# Searching crystals of space group C2/m that contain platinum for a given bulk modulus

Which of these 9 crystals of space group C2/m that contain platinum reaches a bulk modulus of 281.33 GPa, within 3.00 GPa? We find out by running EAM in LAMMPS on one candidate after another.

The table lists the mean nearest-neighbour distance of each candidate, as known from earlier calculations.

| candidate | mean nearest-neighbour distance (Å) |
|---|---|
| NiCu2Pt | 2.5077 |
| Co2NiPt | 2.5108 |
| Au2PdPt12 | 2.7607 |
| Fe4Co2NiPt | 2.5022 |
| Co2Ni4Pt3 | 2.5286 |
| Fe4NiPd2Pt | 2.5951 |
| Co3Pt2 | 2.5488 |
| Fe3Ni2Pt | 2.5035 |
| PdPt4 | 2.7550 |

We can use a trend from earlier results. For crystals of space group C2/m that contain platinum, the bulk modulus is mostly higher where the mean nearest-neighbour distance is larger.

The first candidate is Co2Ni4Pt3, and its bulk modulus comes out as 203.13 GPa.

The value is too low. Going to a larger mean nearest-neighbour distance, the next candidate is PdPt4 at 2.7550 Å, giving 282.74 GPa.

This crystal meets the target, and we stop after two runs.